At which pressure does the minimum optical phonon frequency of Li3Sb (Fm-3m) come to 208 cm⁻¹, within 4 cm⁻¹? This was answered with PBEsol calculations in Quantum ESPRESSO. Runs were possible only at 0, 3, 6 and 9 GPa.

At 6 GPa, the first run gave 235 cm⁻¹.

The value was above the target. With a single run the direction was unknown, so a second run followed at 9 GPa, giving 255 cm⁻¹.

A straight line through the last two runs reached the target at about 2.0 GPa. The nearest available setting, 3 GPa, gave 208 cm⁻¹.

The result fell inside the tolerance, so no further runs were made. The search took three runs.

For reference, each run is listed below in order of execution.

```json
[
  {"pressure (GPa)": 6, "min. optical phonon at Γ (cm⁻¹)": 235},
  {"pressure (GPa)": 9, "min. optical phonon at Γ (cm⁻¹)": 255},
  {"pressure (GPa)": 3, "min. optical phonon at Γ (cm⁻¹)": 208}
]
```